The task: find, among 10 crystals that contain germanium, a crystal whose formation energy is −0.49 eV/atom, within 0.10 eV/atom. Each candidate gets its own SevenNet-l3i5 calculation in SevenNet. Previous calculations supply the volume per atom for all candidates, which the table shows.

\begin{tabular}{lrr}
\hline
candidate & structure & volume per atom (Å³) \\
\hline
Si3GeO8 & P3m1 & 18.2 \\
Hf3Co2Ge3 & Cmcm & 16.2 \\
LaAlGe & I4\_1md & 23.7 \\
Ca2InGe & Fmmm & 26.2 \\
Sr2Si2GeO8 & P4bm & 13.6 \\
SiGe2SnO8 & Immm & 10.0 \\
Si2Ge3Sn3 & Cm & 26.7 \\
Ge3Pb & P-4m2 & 28.3 \\
MgGeN2 & P3m1 & 12.3 \\
Ge2Bi2Te4S & Cm & 33.6 \\
\hline
\end{tabular}

Earlier results on crystals that contain germanium point to a trend: where the volume per atom is larger, the formation energy is mostly higher. This trend guides the choice.

1. We start with Si3GeO8, whose formation energy comes out at −2.46 eV/atom.
2. That is too low, so we turn to a crystal with a larger volume per atom: Ge2Bi2Te4S, with 33.6 Å³. It gives −0.13 eV/atom.
3. Too high. A smaller volume per atom should help, so we try Ge3Pb (28.3 Å³) and get 0.15 eV/atom.
4. The value for Ge3Pb departs from the target, against expectation. We keep in mind that the volume per atom is only a guide, and go on. We need a lower value, so we choose LaAlGe, with a smaller volume per atom of 23.7 Å³. Its result is −0.73 eV/atom.
5. A straight line through the last two results puts the target at a volume per atom of about 25.0 Å³. Of the candidates left, Ca2InGe comes nearest (26.2 Å³), and it gives −0.52 eV/atom.

Ca2InGe meets the target with −0.52 eV/atom, after five runs.